Worked example: which pressure yields the wanted lattice parameter a for CrB (I4_1/amd)

Exercise: find the pressure for which the lattice parameter a of CrB (I4_1/amd) equals 2.877 Å to within 0.002 Å. We use PBEsol, as implemented in VASP. Only the settings 0, 5, 10 and 15 GPa are available for the calculations.

Step 1: run at 0 GPa. The value is 2.893 Å.

The value so far is too high. We know that pressure usually shortens the lattice parameters. This tells us which side to search. The next setting is 10 GPa, and it gives 2.864 Å.

A straight line through the last two runs reaches the target at about 5.5 GPa. The nearest available setting is 5 GPa. It gives 2.878 Å.

The result agrees with the target 2.877 Å within the tolerance. We stop after three runs.